Finding the share of K replaced by Li that gives K (bcc) a chosen volume per atom

The aim is to find the share of K replaced by Li at which K (bcc) has a volume per atom of 58.8 Å³, within 3.0 Å³. The runs use SCAN in GPAW. Runs can be made at 0, 25, 50, 75 and 100 % only.

A first calculation at 100 % yields 20.9 Å³. A result that is too low at an extreme setting leaves settings on one side only. The search therefore continued with 75 %. This run gave 33.1 Å³. A linear estimate from the last two runs puts the target near 22 %. The closest setting is 25 %, which gives 56.9 Å³. The value is within the tolerance of the target, so the search stopped.